At which biaxial strain in the (001) plane does the mean nearest-neighbour distance of Ni4Si3Ge (Pm) reach 2.316 Å, within 0.002 Å? Calculations with PBE in CP2K answer this. The settings open to calculation are -1.5, 0, +1.5 and +3 %, and no others.

Starting at 0 % gives 2.306 Å. So far the result is too low, and because stretching a crystal usually moves its atoms apart, the search moves to +3 %: 2.325 Å. Taking the last two runs as a straight line, the target falls at about +1.6 %. The closest setting available, +1.5 %, yields 2.317 Å. The result is within the tolerance, and the search stops.

The runs, in the order in which they were carried out, are as follows.

| strain (%) | mean nearest-neighbour distance (Å) |
|---|---|
| 0 | 2.306 |
| 3 | 2.325 |
| 1.5 | 2.317 |